Among 11 films that contain aluminium, which one reaches an electron affinity of 2.423 eV, within 0.090 eV? Candidates are calculated one by one with PBEsol in GPAW. Based on earlier calculations, the candidates have the following band gap:

```json
[
  {"candidate": "Ga3AlAs4(11-20)", "crystal structure": "P3m1", "film": "8.0 Å", "band gap (eV)": 1.378},
  {"candidate": "AlGaInBiSb4(100)", "crystal structure": "I-4", "film": "12.8 Å", "band gap (eV)": 0.581},
  {"candidate": "Al2In3As5(100)", "crystal structure": "Imm2", "film": "6.3 Å", "band gap (eV)": 0.440},
  {"candidate": "Al2Si2O7(001)", "crystal structure": "C2/c", "film": "4.4 Å", "band gap (eV)": 3.841},
  {"candidate": "AlAgTe2(11-20)", "crystal structure": "P3m1", "film": "8.8 Å", "band gap (eV)": 1.192},
  {"candidate": "AlBN2(010)", "crystal structure": "Cm", "film": "5.3 Å", "band gap (eV)": 1.980},
  {"candidate": "Al3In2AsP4(100)", "crystal structure": "Imm2", "film": "4.0 Å", "band gap (eV)": 1.999},
  {"candidate": "ScAlN2(010)", "crystal structure": "Cm", "film": "5.1 Å", "band gap (eV)": 1.817},
  {"candidate": "Al6SeC3S2(10-10)", "crystal structure": "P31m", "film": "5.2 Å", "band gap (eV)": 0.810},
  {"candidate": "AlInSe3(11-20)", "crystal structure": "R3c", "film": "13.3 Å", "band gap (eV)": 0.860},
  {"candidate": "YScAlN3(11-20)", "crystal structure": "P3m1", "film": "4.8 Å", "band gap (eV)": 0.619}
]
```

The choice is guided by a trend seen in earlier results for films that contain aluminium: a larger band gap mostly goes with a smaller electron affinity.

The first candidate is YScAlN3(11-20), and its electron affinity comes out as 2.858 eV. With the last result too high, AlAgTe2(11-20) follows (band gap 1.192 eV, which is larger), and it gives 4.107 eV. Here AlAgTe2(11-20) breaks the rule of thumb, moving away from the target, so more than band gap matters. With the last result too high, Al2Si2O7(001) follows (band gap 3.841 eV, which is larger), and it gives 2.462 eV. It falls within the tolerance, so the crystal has been found.